**Which of the crystals of space group R-3m has the desired effective hole mass**

Among 9 crystals of space group R-3m, the task is to identify a crystal whose effective hole mass equals 0.508 mₑ within 0.030 mₑ. Each candidate in turn is calculated with rVV10 in VASP 6.6.1.

Earlier calculations give the band gap for each candidate, as shown in the following table.

| candidate | band gap (eV) |
|---|---|
| SnS2 | 0.980 |
| RbYS2 | 2.226 |
| GeSn3I8 | 1.558 |
| Sc2SnTe4 | 0.415 |
| GeBi2Te4 | 0.492 |
| KYS2 | 2.250 |
| HfGeN2 | 0.396 |
| YTlS2 | 1.454 |
| GeBiSbTe4 | 0.373 |

Earlier results suggest a useful rule for crystals of space group R-3m: where the band gap is larger, the effective hole mass is mostly larger as well. The search followed this rule in choosing candidates.

For RbYS2, the first candidate, the effective hole mass is 0.561 mₑ. As this is above the target, the next candidate is GeSn3I8, whose band gap of 1.558 eV is smaller. Its calculation yields 0.846 mₑ. For GeSn3I8, the value moved away from the target rather than towards it. The band gap therefore does not determine the outcome on its own, and the search goes on. With the result too high, Sc2SnTe4 is chosen next for its smaller band gap of 0.415 eV. It gives 0.493 mₑ. At 0.493 mₑ, Sc2SnTe4 falls within the tolerance, and it is taken as the answer. In all, three runs were needed.